This section seeks the biaxial strain in the (001) plane at which MgZnO2 (Cm) attains a volume per atom of 11.63 Å³, to within 0.02 Å³, using r2SCAN as implemented in VASP. Calculations are available only at -1.6, -0.8, 0, +0.8 and +1.6 %, so the answer can be given only in terms of these settings.

The search begins at 0 %, where the calculation yields 11.82 Å³. The value obtained so far is too high, and since stretching a crystal usually gives it more volume, the next run was placed at −1.6 %, which gave 11.64 Å³. Since this agrees with the target of 11.63 Å³ within the tolerance, no further runs are needed.